## Finding the pressure that gives Zn2GeSnO6 (R3) a chosen change in volume per atom

The change in volume per atom of Zn2GeSnO6 (R3) is to be brought to -5.992 %, within 0.300 %, by a suitable choice of pressure. The calculations use PET-MAD-S 1.6 in UPET. For this question the available settings are 4, 8, 12 and 16 GPa. No other values can be computed.

A first run is made at 4 GPa. It gives -2.217 %. The first run used a setting at one end of the available range, and its result was too high. Only settings on one side of it remain, so the next run uses 12 GPa, which gives -5.937 %. Since this falls within the tolerance, the search is complete after two runs.